For GaN (zinc blende), the uniaxial stress depends on the strain along [110] under uniaxial stress. The aim is a uniaxial stress of -2.7 GPa, within 0.5 GPa. We calculate it with r2SCAN in VASP. Runs are possible at -1.6, -0.8, +0.8 and +1.6 %, and at no other setting.

The first setting is +1.6 %. It gives 4.5 GPa.

So far the result is too high. It is known that more stretching needs more tensile stress. The search therefore moves to +0.8 %. The value there is 2.3 GPa.

On a linear estimate, the target lies at about -1.02 %. The nearest setting we can use is -0.8 %. There the value is -2.4 GPa.

This is within the tolerance. No further run is needed.

The table gives every run from the steps above. Rows follow the order of calculation.

| strain (%) | uniaxial stress (GPa) |
|---|---|
| 1.6 | 4.5 |
| 0.8 | 2.3 |
| -0.8 | -2.4 |